In this example we want to find the strain along [001] under uniaxial stress at which the band gap of Nb2O5 (C2/m) comes to 1.78 eV, within 0.02 eV. We answer this with calculations using PBEsol in SIESTA. Only -1.2, 0, +1.2 and +2.4 % are available as settings for the runs, and any answer must be chosen from among them.

Our first calculation, at 0 %, yields 1.91 eV. That lies above the target, and one run alone cannot tell us the direction. A second run at +1.2 % gives 2.02 eV. Using a straight line through the last two points, we estimate that the target lies at about -1.4 %. The run at -1.2 %, the nearest available setting, yields 1.78 eV. This is close enough to 1.78 eV to count as a match, so no further runs are needed. In total we made three runs.